Biaxial strain in the (111) plane needed for a target volume per atom in SiSn (zinc blende)

The question is which biaxial strain in the (111) plane brings the volume per atom of SiSn (zinc blende) to 27.4 Å³, within 0.1 Å³. It is answered with HSE06 in VASP 6.6.1. Values are available at -0.75, 0, +0.75 and +1.5 %. Other settings have no entries.

First run: at 0 %, 27.1 Å³.
The last value was too low. It is known that stretching a crystal usually gives it more volume. The next run therefore uses +0.75 %, and the result is 27.4 Å³.
That is within the tolerance. In total the search took two runs.